Selection of a crystal with a given effective hole mass from a set of crystals of space group Imma

Which of 14 crystals of space group Imma has an effective hole mass of 0.989 mₑ, to within 0.060 mₑ, is determined by calculating one candidate after another with r2SCAN in VASP.

The following table lists the minimum direct gap of the candidates as determined in earlier calculations.

```
candidate  minimum direct gap (eV)
Ca3SiO                        0.32
LiTaTeO6                      3.67
LiBiTeO6                      0.81
ZrSnS4                        0.72
MgGa2O4                       3.43
AlInO3                        2.58
BaHfSn2O7                     2.85
BaTi2SnO7                     1.70
Si2Ge                         1.18
LiBiI4                        2.16
MgAlInO4                      3.38
Si2GeN4                       2.46
BaSrCl2F2                     6.20
BaHfTi2O7                     3.00
```

Among crystals of space group Imma, earlier results indicate that the effective hole mass is mostly larger where the minimum direct gap is larger. This trend was used in selecting candidates.

A first calculation is performed for Si2GeN4 and yields an effective hole mass of 0.693 mₑ. This result is too low, so a crystal with a larger minimum direct gap is taken next: BaHfTi2O7, with a minimum direct gap of 3.00 eV. It gives 0.713 mₑ. A crystal with a larger minimum direct gap is required because the result lies below the target. MgGa2O4, with a minimum direct gap of 3.43 eV, is calculated next and gives 0.953 mₑ. This is within the tolerance of the target, 0.989 mₑ, and this crystal is therefore identified as the one sought. The search ended after three runs.